At which strain along [11-20] under uniaxial stress does the volume per atom of AlPO4 (P3_121) reach 13.34 Å³, within 0.02 Å³? We answer this with PBEsol calculations in VASP. Keep in mind that runs are possible only at -1.5, 0, +1.5 and +3 %.

We start at 0 % and obtain 13.20 Å³. At this point the value is too low. Recall that stretching a crystal usually gives it more volume. Following this, we move to +3 %, which gives 13.48 Å³. Drawing a straight line through the last two points, we expect the target at about +1.5 %. At +1.5 %, the nearest setting we can use, the result is 13.34 Å³. Since this lies within the tolerance, we stop here.

Here are the runs from this section once more, in the order in which they were done.

| strain (%) | volume per atom (Å³) |
|---|---|
| 0 | 13.20 |
| 3 | 13.48 |
| 1.5 | 13.34 |